The strain along a shortest lattice vector under uniaxial stress required for a given electron affinity of MoS2 (single layer)

Calculations with HSE06 in Quantum ESPRESSO are used to find the strain along a shortest lattice vector under uniaxial stress at which the electron affinity of MoS2 (single layer) comes to 4.34 eV, allowing a deviation of 0.02 eV. All structures used here were first relaxed with PBE. It should be understood that results can be obtained solely at -1.5, 0, +1.5 and +3 %.

At 0 %, the starting point, the result is 4.24 eV. The value falls short of the target. One run alone does not indicate the direction of change, so a further run follows at −1.5 %, giving 4.13 eV.

A linear estimate from the last two results places the target near +1.4 %. The run is therefore made at +1.5 %, the closest setting available, and yields 4.34 eV. This result agrees with the target of 4.34 eV within the tolerance, and the search ends after three runs.

The following table gives all runs in the order in which they were made.

```
strain (%)  electron affinity (eV)
0                             4.24
−1.5                          4.13
1.5                           4.34
```